We search 12 crystals that contain sulfur for a band gap of 2.852 eV, within 0.100 eV, running LDA in VASP for one candidate at a time. Structural relaxation was done beforehand, with r2SCAN.

The table below gives the known mean atomic mass of every candidate.

\begin{tabular}{lr}
\hline
candidate & mean atomic mass (u) \\
\hline
Ga3Te2S (P-3m1) & 83 \\
Li2S (P6\_3/mmc) & 15 \\
La4C4SO3 (Cm) & 57 \\
Ag2S3 (Fdd2) & 62 \\
Ga3InCd2S8 (C2) & 58 \\
SnPbSeS (P4/mmm) & 109 \\
Hg2TeS (R3m) & 140 \\
Cd4TeS3 (R-3m) & 84 \\
Ge2Sb2S5 (Cm) & 61 \\
Cd4Te2SeS (P3m1) & 102 \\
HfTiSi2S8 (I-4m2) & 45 \\
Zn4TeSe2S (I-42m) & 72 \\
\hline
\end{tabular}

The choice is guided by earlier results for crystals that contain sulfur, where a higher mean atomic mass mostly went along with a smaller band gap.

First up is Cd4TeS3, which gives 0.000 eV.

That's too low, so next is a crystal with a lower mean atomic mass: Li2S, at 15 u. It gives 2.921 eV.

Li2S meets the target with 2.921 eV, after two runs.